We sought, among 11 crystals of three elements, a crystal with a minimum direct gap of 1.3 eV, within 0.1 eV. The minimum direct gap was calculated for one candidate at a time with PBEsol+D3(BJ) in SIESTA. Earlier calculations provide the mean nearest-neighbour distance for every candidate. These values are collected in the following table.

```
candidate  structure  mean nearest-neighbour distance (Å)
GaBP2          P-4m2                                 2.10
Ga2AsP          P3m1                                 2.37
Ba2PbO4       I4/mmm                                 2.26
In2SeS           R3m                                 2.59
Al3Ga2As5      I-4m2                                 2.45
Ga2TeSe        P-6m2                                 2.50
SrSi6N8         Imm2                                 1.78
AlIn2As3        P3m1                                 2.53
AlIn4Sb5        Imm2                                 2.74
AlInO3      P6_3/mmc                                 1.94
MgGeO3          R-3c                                 1.80
```

Among crystals of three elements, a larger mean nearest-neighbour distance has in earlier results mostly gone with a smaller minimum direct gap. The selection of candidates was guided accordingly.

The first candidate is SrSi6N8, for which the minimum direct gap comes out at 3.4 eV. Being above the target, this result points to a larger mean nearest-neighbour distance. Al3Ga2As5, with 2.45 Å, was therefore calculated next and gives 1.3 eV. This crystal is therefore the one sought, and the search ends here.